Dependence of the birefringence of AlPO4 (I-4) on biaxial strain in the (001) plane

At which biaxial strain in the (001) plane does the birefringence of AlPO4 (I-4) equal 0.009, within 0.001? PBEsol calculations in the unnamed code are used to answer this. Runs are available at -2, -1, 0, +1 and +2 % and at no intermediate or further settings.

The first run, at -1 %, gives 0.006. Too low a value was obtained. With only one run the direction is unknown, so a second one is done at -2 %. It gives 0.009. This meets the target within the tolerance. The search stops here, with two runs made in total.